# Selecting from crystals of two elements by longitudinal speed of sound

Among 12 crystals of two elements, one with a longitudinal speed of sound of 4.0 km/s, within 0.1 km/s, is sought. Candidates are calculated one at a time with PET-OMAD-S in UPET.

The following table gives, for each candidate, the mean nearest-neighbour distance obtained in earlier calculations.

```
candidate           mean nearest-neighbour distance (Å)
V2Pd (P4/nmm)                                     2.555
Ca2As (I4/mmm)                                    2.978
Si9C (I-4)                                        2.130
Zn3Au (Cu3Au type)                                2.738
Cu3Ir (Cu3Au type)                                2.575
Pt3Sn (Cu3Au type)                                2.831
GaRu (CsCl type)                                  2.588
BeRh (CsCl type)                                  2.383
Hf6C5 (C2/m)                                      2.226
V3Si (Pm-3n)                                      2.390
SrZn5 (P6/mmm)                                    2.700
ZrIr3 (Cu3Au type)                                2.780
```

Earlier results for crystals of two elements show that those with a larger mean nearest-neighbour distance mostly have a lower longitudinal speed of sound. The choice of candidate follows this rule.

Starting with Hf6C5, the result is 5.5 km/s. Since the result is too high, V2Pd is taken next, with its larger mean nearest-neighbour distance of 2.555 Å. It gives 5.5 km/s. Too high. Moving to a larger mean nearest-neighbour distance, the next candidate is Pt3Sn (2.831 Å), which gives 4.0 km/s. The result meets the target of 4.0 km/s within the tolerance, so this is the crystal sought.